Using PBEsol in the unnamed plane-wave code, I look for the biaxial strain in the (11-20) plane at which the maximum zone-centre phonon frequency without LO shift of Li2NbBiO6 (R-3) equals 773.1 cm⁻¹, within 2.0 cm⁻¹. For this exercise, runs are possible at -3, -2, -1 and 0 % only.

Starting at 0 %, I obtain 752.1 cm⁻¹.

Because the first setting was already the last one available in its direction, a value that is too low leaves me with one side to search. I pick -1 % and obtain 762.9 cm⁻¹.

By a straight line through the two most recent points, the target lies at about -1.9 %. At -2 %, the closest setting I can use, I get 773.6 cm⁻¹.

Close enough: the search finishes here, after three runs in total.